Screening crystals that contain antimony for a set value of longitudinal speed of sound

This report tracks a search among 12 crystals that contain antimony for a longitudinal speed of sound of 4.47 km/s within 0.09 km/s, using MACE-MPA-0 in MACE 0.3.16, one candidate per run. The table lists the volume per atom of each candidate as obtained in earlier calculations.

| candidate | volume per atom (Å³) |
|---|---|
| NbSbO5 (Cc) | 12.4 |
| AlGaInSb2As (C222) | 23.9 |
| AlGaSbAs (P3m1) | 26.5 |
| AlGaIn2Sb4 (P-42m) | 32.8 |
| B4SbAsP2 (Pmm2) | 13.8 |
| Mn2FeSb (F-43m) | 13.6 |
| Al2GaSb2As (Cm) | 27.5 |
| Li3V2SbO6 (C2/m) | 10.7 |
| Li9Sb2As (Immm) | 16.6 |
| Al2Ga4SbPN4 (Cm) | 16.4 |
| Ni12Sn3Sb (Pmm2) | 12.9 |
| ZnSiSbP (I2_12_12_1) | 23.5 |

In earlier results for crystals that contain antimony, the longitudinal speed of sound is mostly lower where the volume per atom is larger. This is used to pick candidates.

NbSbO5 comes first and gives 6.01 km/s. Above target. The next candidate, ZnSiSbP, has a larger volume per atom of 23.5 Å³ and gives 4.77 km/s. The last two results, joined by a straight line, point to a volume per atom near 26.2 Å³. Among those left, AlGaSbAs at 26.5 Å³ is closest, and it gives 4.48 km/s. The target of 4.47 km/s is met, and the search ends with this crystal.